I searched for the pressure at which the mean nearest-neighbour distance of Ni3Pd (Fm-3m) is 2.4776 Å, give or take 0.0020 Å, using PET-OMat-S in UPET. Runs are possible at 0, 3, 6 and 12 GPa and at no setting in between.

The first run, at 0 GPa, gave 2.5036 Å. With the current value too high, and given that pressure usually brings the atoms closer together, the sensible next step was 6 GPa. It produced 2.4784 Å. With that, the target of 2.4776 Å is met within the tolerance, and the search is done.